For SiO2 (Fd-3m), I'm looking for the share of Si replaced by Ge that gives a mean nearest-neighbour distance of 1.671 Å ± 0.005 Å, using PBEsol in VASP 6.6.1. The runs are limited to the following settings: 0, 25, 50, 75 and 100 %.

At 50 % the result is 1.628 Å. Below target. To see which way to go, the next run is at 0 %, with 1.610 Å. That step went the wrong way. Trying 75 % on the other side gives 1.673 Å. Close enough to the target of 1.671 Å. Done after three runs.

For reference, these are all the runs from this search, in the order they were carried out.

```
share replaced (%)  mean nearest-neighbour distance (Å)
50                                                1.628
0                                                 1.610
75                                                1.673
```